A crystal with a band gap of 0.8 eV, to within 0.1 eV, is to be found among 13 crystals of space group Cmc2_1. Each candidate is calculated in turn with PBEsol in VASP 6.6.1.

For each candidate, the mean nearest-neighbour distance had already been calculated. These values are collected in the table below.

\begin{tabular}{lr}
\hline
candidate & mean nearest-neighbour distance (Å) \\
\hline
ZnCd2Te3 & 2.69 \\
InB2N3 & 1.69 \\
Mg2CdS3 & 2.46 \\
Ge2As2O & 2.07 \\
MoSbP & 2.49 \\
LiSnSb & 2.95 \\
Li2PbO3 & 1.97 \\
RbYCdAs2 & 2.89 \\
Zn3Te2S & 2.43 \\
Mg3Zr2O7 & 2.02 \\
ScTaO4 & 1.96 \\
BaMg2Sb2 & 2.97 \\
MgZnCd2O4 & 2.02 \\
\hline
\end{tabular}

For crystals of space group Cmc2_1, earlier results indicate that the band gap mostly falls as the mean nearest-neighbour distance rises. Candidates were therefore chosen on this basis.

The calculation for the first candidate, Mg3Zr2O7, yields 4.4 eV.

A crystal with a larger mean nearest-neighbour distance is required, as the last value is too high. BaMg2Sb2, whose mean nearest-neighbour distance is 2.97 Å, yields 0.0 eV.

A straight line through the last two results puts the target at a mean nearest-neighbour distance of about 2.80 Å. Of the remaining candidates, RbYCdAs2 comes closest (2.89 Å), and it gives 0.8 eV.

The target of 0.8 eV is matched within the tolerance by this crystal, and the search was closed after three runs.